The question addressed here is which shear strain between [110] and [001] gives AlNi (CsCl type) a mean nearest-neighbour distance of 2.446 Å, to within 0.003 Å. Runs are carried out with CHGNet 0.3.0 in the chgnet package. Runs may be carried out at 0, +1.5, +3 and +4.5 %, and at no other settings.

The search begins at 0 %, where the value is 2.500 Å. The first run was made at one end of the range of settings, and its value came out too high. Only settings on one side of it therefore remain, so +3 % was run next, giving 2.464 Å. A straight line through the last two runs reaches the target at about +4.5 %. The nearest available setting is +4.5 %, which gives 2.447 Å. With this the target of 2.446 Å is met to within tolerance, and no further runs are needed.

The runs described above are listed in the table below in the order in which they were carried out.

| strain (%) | mean nearest-neighbour distance (Å) |
|---|---|
| 0 | 2.500 |
| 3 | 2.464 |
| 4.5 | 2.447 |